The search covers 9 films with (11-20) faces that contain tellurium, with an ionisation energy of 5.946 eV, within 0.030 eV, as the aim. One candidate at a time is calculated with HSE06 in the unnamed plane-wave code.

For each candidate the band gap is known from earlier calculations and appears in the following table.

| candidate | crystal structure | film | band gap (eV) |
|---|---|---|---|
| Mg2Zn3TeSe4(11-20) | R3m | 4.1 Å | 3.419 |
| MgTe(11-20) | NiAs type | 12.5 Å | 2.377 |
| Sc6TeO12(11-20) | R-3 | 9.2 Å | 4.659 |
| GaBiTeO6(11-20) | P312 | 7.8 Å | 3.492 |
| ZnInAsTe(11-20) | R3m | 4.3 Å | 2.417 |
| Zn2BeTeSe2(11-20) | P3m1 | 8.0 Å | 2.994 |
| Zn2Cd3Te3S2(11-20) | R3m | 8.5 Å | 2.353 |
| Mg2CdHgTe4(11-20) | P3m1 | 6.9 Å | 2.550 |
| Pb5Te3Se2(11-20) | R-3m | 6.7 Å | 0.547 |

Since earlier results for films with (11-20) faces that contain tellurium mostly pair a larger band gap with a higher ionisation energy, the search is steered accordingly.

For Zn2BeTeSe2(11-20), the first candidate, the ionisation energy comes out as 6.175 eV. Since the result is too high, Mg2CdHgTe4(11-20) is taken next, with its smaller band gap of 2.550 eV. It gives 5.930 eV. This crystal is therefore the one sought, found after two runs.